## Picking a crystal from the sulfur-doped crystals by its change in volume per atom

I want to find which of 10 sulfur-doped crystals has a change in volume per atom of 4.5 %, within 0.2 %. I calculate the change in volume per atom for one candidate at a time with r2SCAN in the unnamed plane-wave code.

Earlier calculations give the following distances to the site's neighbours for the candidates:

```
candidate,crystal structure,defect,mean distance to neighbours (Å)
ZnAl2O4,spinel,"S-doped, cell of 28 atoms",2.2220
Sc2GaIn2N5,R3m,"S-doped, cell of 40 atoms",2.4504
HfP,P6_3/mmc,"S-doped, cell of 32 atoms",2.5758
LiTaO3,R3c,"S-doped, cell of 40 atoms",2.3476
LiF,rock salt,"S-doped, cell of 54 atoms",2.2554
NbAlO4,C2/m,"S-doped, cell of 48 atoms",2.1997
BaTe,rock salt,"S-doped, cell of 32 atoms",3.3712
RuO3,P6_322,"S-doped, cell of 24 atoms",1.9601
ZnSnAs2,I-42d,"S-doped, cell of 32 atoms",2.5493
Ba3TiTa2O9,P-3m1,"S-doped, cell of 45 atoms",2.3385
```

For sulfur-doped crystals, earlier results suggest that when the distance to the site's neighbours is larger, the change in volume per atom is mostly smaller. That guides my next pick.

Starting with S-doped LiTaO3, I get a change in volume per atom of 3.6 %. The result is below the target, so I picked S-doped NbAlO4, with a smaller distance to the site's neighbours of 2.1997 Å. Result: 2.5 %. S-doped NbAlO4 went the wrong way, contrary to the rule of thumb. Clearly the distance to the site's neighbours is not the only factor. To bring the value up I chose S-doped RuO3, whose distance to the site's neighbours of 1.9601 Å is smaller. Its result is 4.5 %. That matches 4.5 % within tolerance, so I have my crystal.